We want to know at which pressure the lattice parameter a of AlB6N7 (Fmm2) comes to 6.0103 Å, allowing a deviation of 0.0200 Å. Calculations with r2SCAN+D3(BJ) in VASP give the answer. Keep in mind that the settings are fixed in advance. Only 0, 1, 2 and 4 GPa can be used.

The first run, at 0 GPa, gives 6.4661 Å. To correct a value that is too high, we use the fact that pressure usually shortens the lattice parameters. This leads to 1 GPa, and the run gives 6.3174 Å. The last two runs define a straight line, which crosses the target at about 3.1 GPa. At 4 GPa, the nearest available setting, the result is 6.0190 Å. This is within the tolerance, so the search ends after three runs.